I search for the biaxial strain in the (11-20) plane that gives AlGa3In2N6 (P3m1) a volume per atom of 12.82 Å³, within 0.03 Å³. The runs use PBE in VASP 6.6.1. Keep in mind that the setup allows -1.6, -0.8, 0, +0.8 and +1.6 % and nothing else.

The first run, at +1.6 %, gives 13.25 Å³.

So far the value comes out too high. I choose 0 % next because stretching a crystal usually gives it more volume, and it gives 12.97 Å³.

The linear estimate from the last two runs puts the target at about -0.86 %. At -0.8 %, the closest setting I can use, the value is 12.83 Å³.

That is within the tolerance, and the search stops here.

You can find every run from above in this table, kept in the order in which I made them.

| strain (%) | volume per atom (Å³) |
|---|---|
| 1.6 | 13.25 |
| 0 | 12.97 |
| -0.8 | 12.83 |